We look for the thickness of a film with (100) faces that brings the mean nearest-neighbour distance of RuO2 (rutile) to 1.8964 Å, with a tolerance of 0.0010 Å. Each run uses PBEsol in CP2K. Only the settings 4.5, 6.7, 8.9 and 11.2 Å are available for runs.

You start at 6.7 Å and obtain 1.9159 Å. That is too high, and one run does not show which way to go, so the second run uses 11.2 Å. It gives 1.9253 Å.

The last step went the wrong way, so the next run goes to the other side, to 4.5 Å. It gives 1.8963 Å. With this result the search is complete.